## Search among crystals of space group P-3m1 for a target minimum optical phonon frequency

A minimum optical phonon frequency of 104 cm⁻¹, within 4 cm⁻¹, is looked for among 15 crystals of space group P-3m1. Candidates are calculated singly with PET-OMat-S in UPET. From earlier calculations, the following values of bulk modulus are available for the candidates:

| candidate | bulk modulus (GPa) |
|---|---|
| NiIr2Si6 | 165 |
| Lu2O3 | 158 |
| ZrWN2 | 290 |
| Co3B | 196 |
| La2O3 | 113 |
| MgTl2C2 | 54 |
| MnCoTe2 | 51 |
| Cs2BaZrS4 | 26 |
| TiTa2CN2 | 284 |
| MgSb2C2 | 31 |
| CaMg2Sb2 | 40 |
| Zr2TaN3 | 266 |
| Al6CoCu2 | 98 |
| Cr2TeSe | 58 |
| Ti2CrN3 | 237 |

Earlier results for crystals of space group P-3m1 show that those with a higher bulk modulus mostly have a higher minimum optical phonon frequency. This was used to guide the choice of candidates. A first calculation for Cr2TeSe yields 52 cm⁻¹. Too low a value is found, so the search moves to a higher bulk modulus. For Co3B, with 196 GPa, 132 cm⁻¹ is obtained. The linear estimate from the last two results is a bulk modulus of about 148 GPa. The remaining candidate nearest to that is Lu2O3, at 158 GPa, and it gave 101 cm⁻¹. This crystal matches the target of 104 cm⁻¹ within the tolerance and is taken as the result of the search.